Task: among 11 nitrogen-doped crystals, find one with a substitution energy of 4.554 eV (tolerance 0.100 eV). Method: SevenNet-l3i5, in SevenNet, one candidate per run. The table lists the change in volume per atom of each candidate as obtained in earlier calculations.

```
candidate   crystal structure                     defect  change in volume (%)
Ba3Ti2TaO9              P-3m1  N-doped, cell of 30 atoms                  0.11
HfO2                     Pbca  N-doped, cell of 48 atoms                  0.29
SiO2                   P6_322  N-doped, cell of 36 atoms                  0.74
CsOs2O6                 Fd-3m  N-doped, cell of 36 atoms                 -0.07
Si3SnC4                  P3m1  N-doped, cell of 32 atoms                 -0.47
TiO2                   P3_121  N-doped, cell of 27 atoms                  0.32
Ca2GeO4                P2_1/c  N-doped, cell of 28 atoms                  0.58
Ba2TiTaO6              P4/mmm  N-doped, cell of 30 atoms                  0.40
GaInCdO4                 Imma  N-doped, cell of 28 atoms                  0.55
Zr4Pd2O                 Fd-3m  N-doped, cell of 28 atoms                 -0.14
GeO2                   P3_121  N-doped, cell of 27 atoms                  0.52
```

Among nitrogen-doped crystals, a larger change in volume per atom has mostly gone with a higher substitution energy in earlier results. The choice of candidate follows this trend.

For N-doped SiO2, the first candidate, the substitution energy is 5.371 eV. Too high, so a crystal with a smaller change in volume per atom is next: N-doped Ca2GeO4, with change in volume per atom 0.58 %. It gives 5.253 eV. Linear estimate from the last two results: change in volume per atom about -0.37 %. Closest remaining candidate: N-doped Si3SnC4, at -0.47 %. Result: -1.753 eV. A straight line through the last two results puts the target at a change in volume per atom of about 0.48 %. Nearest among those left: N-doped GeO2 (0.52 %), which gives 4.563 eV. This meets the target of 4.554 eV, so the search ends with this crystal.